For PtS2 (CdI2 type), we search for the strain along [1-100] under uniaxial stress that brings the mean nearest-neighbour distance to 2.3832 Å within 0.0002 Å. Each run is an LDA calculation in SIESTA. For this question the available settings are -1.6, -0.8, 0, +0.8 and +1.6 %. Intermediate values cannot be run.

Our starting point is 0 %, which gives 2.3823 Å. The result so far is too low, and stretching a crystal usually moves its atoms apart. On that basis the search continues with +1.6 %, which returns 2.3832 Å. That is close enough to the target of 2.3832 Å, and the search stops after two runs.